The elastic constant C44 of 10 crystals that contain carbon is not yet known. One with 38 GPa, within 4 GPa, is wanted. They are calculated one at a time with MACE-MPA-0 in MACE 0.3.16. Earlier calculations provide the formation energy of every candidate. The table shows them.

| candidate | formation energy (eV/atom) |
|---|---|
| Hf4CN (I-4m2) | -0.97 |
| GePbC (P3m1) | 0.85 |
| Si3GeC (R3m) | 0.32 |
| TiNbSiC (R3m) | -0.65 |
| ZnSnTeC (R3m) | 0.44 |
| Ti5C2N3 (I4/mmm) | -1.44 |
| HfTiWC (R3m) | -0.28 |
| Mn6GePbC2 (P4/mmm) | -0.04 |
| Ti7VC4 (R3m) | -0.64 |
| Hf8Al2C3N3 (P-3m1) | -1.18 |

The candidates are crystals that contain carbon. In earlier results for such crystals, a higher formation energy mostly went with a lower elastic constant C44. This rule guides the search. First comes ZnSnTeC, with an elastic constant C44 of 9 GPa. Since this falls short of the target, the search moves to a lower formation energy. Mn6GePbC2 has -0.04 eV/atom and gives 56 GPa. A linear estimate from the last two results gives a formation energy of about 0.14 eV/atom. The nearest remaining candidate is Si3GeC, with 0.32 eV/atom. Its result is 39 GPa. This crystal matches the target. The search ends after three runs.